Target: a density of 14.793 g/cm³ for ZnPt (P4/mmm), within 0.007 g/cm³, set by biaxial strain in the (001) plane. Runs use SevenNet-l3i5 in SevenNet 0.13.0. The accessible settings are limited to -0.5, 0, +0.5 and +1 %.

The search begins at 0 %, giving 14.742 g/cm³. So far the value is too low, and stretching a crystal usually lowers its density. This points to -0.5 %, which gives 14.789 g/cm³. This meets the target within the tolerance, and no further runs are needed.